Target: a Fermi velocity of 5.857 ×10⁵ m/s for AlRu (CsCl type), within 0.020 ×10⁵ m/s, reached by adjusting the pressure. Each run is a PBEsol calculation in Quantum ESPRESSO. Only the settings 0, 3, 6 and 12 GPa can be used for runs.

A first run at 12 GPa gives 6.021 ×10⁵ m/s. An extreme setting was used first and produced a result above the target. Only one side of the range is left to search. 3 GPa gave 5.775 ×10⁵ m/s. A straight line through the two latest results meets the target at about 6.0 GPa. The setting 6 GPa is taken as nearest and gives 5.859 ×10⁵ m/s. With this, the target of 5.857 ×10⁵ m/s is matched within the tolerance. The search ends here.